At which share of Ni replaced by Cu does the lattice parameter b of NiB (Cmcm) reach 7.3965 Å, within 0.0010 Å? We answer this with PBE calculations in the unnamed code. No setting other than 0, 8.33, 12.5 and 25 % can be sampled.

The search begins at 0 %, with a result of 7.3613 Å. The first run used a setting at one end of the available range and gave a value below the target, so only settings on one side remain. The next run, at 8.33 %, gives 7.3818 Å. A linear estimate from the last two points places the target near 14.3 %. We run the closest setting, 12.5 %, and obtain 7.3934 Å. Right direction, insufficient step: we continue to 25 % and obtain 7.3970 Å. The result is close enough to the target of 7.3965 Å, so no further runs are needed.